## Finding the strain along [001] under uniaxial stress at which ZnSiAs2 (I-42d) reaches a target minimum direct gap

The aim is to find the strain along [001] under uniaxial stress at which ZnSiAs2 (I-42d) has a minimum direct gap of 2.142 eV, to within 0.007 eV. I use B3LYP in VASP 6.6.1. The crystal structures were relaxed beforehand with HSE06. The settings I can compute are limited to 0, +1.2, +2.4 and +3.6 %.

The first run, at 0 %, gives 2.282 eV.

My first run used the setting at one end of the range, and its result came out too high. That leaves only settings on one side, so I ran +2.4 % next, which gives 2.237 eV.

Right direction, but too short a step. I continue to +3.6 % and get 2.138 eV.

This result lies within the tolerance of the target, and I stop after three runs.

By interpolation, the setting for exactly 2.142 eV is about +3.55 %.